This part of the data set asks at which biaxial strain in the (10-10) plane the mean nearest-neighbour distance of GaSb (wurtzite) reaches 2.602 Å, within 0.002 Å. The answer comes from calculations with PBEsol in GPAW 26.7.0. Within this data set, results can only be looked up at -3, -2, -1 and 0 %.

The first run, at 0 %, gives 2.643 Å. At this point the value is too high. The search continues on the side given by the fact that stretching a crystal usually moves its atoms apart, which leads to -1 % and a result of 2.630 Å. From a straight line through the last two points, the target lies at about -3.2 %. The run at -3 %, which is closest to that, gives 2.603 Å. That lies close enough to the target of 2.602 Å, so no further runs are needed.

For reference, every run mentioned so far is collected in the following table in the order it was carried out.

| strain (%) | mean nearest-neighbour distance (Å) |
|---|---|
| 0 | 2.643 |
| -1 | 2.630 |
| -3 | 2.603 |